**Among crystals that contain selenium, a crystal with the wanted mean nearest-neighbour distance**

Goal: find, among 11 crystals that contain selenium, a crystal whose mean nearest-neighbour distance is 2.43 Å give or take 0.02 Å. Method: PBE, code: VASP 6.6.1, one crystal per run.

We have the mean atomic mass for all candidates in hand. Here it is.

| candidate | mean atomic mass (u) |
|---|---|
| Zn4TeSeS2 (R3m) | 66.53 |
| Ba2Zr2Te3Se3 (P-6m2) | 107.68 |
| Li2PdSe2 (Immm) | 55.65 |
| ZnAl2Se4 (Aem2) | 62.18 |
| SrTiCu2Se4 (Ama2) | 72.31 |
| MnHgSe2 (R3m) | 103.37 |
| TaV2MoSe6 (R3) | 85.26 |
| GaInTeSe (Ima2) | 97.78 |
| BaCaCu2Se4 (P4/mmm) | 77.55 |
| InSbTe2Se (Pm) | 114.15 |
| KTaSe3 (cubic perovskite) | 91.39 |

For crystals that contain selenium, earlier results show a mean nearest-neighbour distance that is mostly larger where the mean atomic mass is higher. We let this guide which candidate to try.

Our first calculation is for TaV2MoSe6: 2.54 Å. To bring the value down we choose a lower mean atomic mass: SrTiCu2Se4 has 72.31 u and gives 2.53 Å. Too high. The next candidate is ZnAl2Se4, with a lower mean atomic mass of 62.18 u, and it gives 2.41 Å. This is close enough to the target of 2.43 Å, and the search ends with this crystal after three runs.